The aim is to find, among 12 crystals that contain gallium, a crystal whose density of states at the Fermi level equals 0.38 states/eV per atom to within 0.02 states/eV per atom. Candidates are evaluated successively by PBE calculations with GPAW 26.7.0. For each candidate, the mean nearest-neighbour distance has been determined in earlier calculations. These values are collected below.

| candidate | mean nearest-neighbour distance (Å) |
|---|---|
| GaPt3 (Cu3Au type) | 2.786 |
| GaGeBiSe4 (I-4m2) | 2.742 |
| Li2GaPd (F-43m) | 2.647 |
| Sc3GaN (Pm-3m) | 2.374 |
| AlGaPN (Pmm2) | 2.094 |
| GaAs (NiAs type) | 2.709 |
| ZnCrGaFe (P4mm) | 2.584 |
| CaGa5 (F-43m) | 2.957 |
| GaInCo2Cu2 (P-6m2) | 2.457 |
| AlGaSbN (P3m1) | 2.138 |
| AlGaAsN (P3m1) | 2.082 |
| Ga3Sb2As (P3m1) | 2.591 |

The choice of the next candidate is informed by earlier results for crystals that contain gallium, in which the density of states at the Fermi level tends to be higher where the mean nearest-neighbour distance is larger.

1. The initial candidate, CaGa5, returns a density of states at the Fermi level of 0.60 states/eV per atom.
2. The value lies above the target. The next candidate, Li2GaPd, has a smaller mean nearest-neighbour distance of 2.647 Å and gives 0.37 states/eV per atom.

This crystal is therefore the one sought, and the search ends after two runs.